The question here is what biaxial strain in the (010) plane brings the volume per atom of BaTeSe (Fmmm) to 34.02 Å³, within 0.05 Å³. Runs with PBEsol in GPAW 26.7.0 are used to find it. The data set contains runs for -1, -0.5, 0, +0.5 and +1 %, and for no other settings.

A first run is made at 0 %. It gives 34.14 Å³.

We know that stretching a crystal usually gives it more volume. With the value so far too high, the next run is placed at -0.5 %. It gives 33.87 Å³.

The search ends without a match. Of the available settings, -0.5 % and 0 % are neighbours, and their results fall on either side of 34.02 Å³. Neither lies within the tolerance. The nearer one is 0 %, at 34.14 Å³. Interpolating linearly between them gives about -0.22 % for the target.